The aim is the share of Ba replaced by Sr at which Ba3HfTi2O9 (P-3m1) has a lattice parameter c of 7.00 Å, to within 0.01 Å. Calculations use PBE in GPAW. Runs are restricted to 0, 33.3, 66.7 and 100 %, and the search is confined to these settings.

The search begins at 100 %, with a result of 6.96 Å.
Since the first run already used an end setting and fell short, the remaining candidates all lie on one side of it. Of these, 66.7 % was tried next and gave 7.00 Å.
This is within the tolerance. The search is complete after two runs.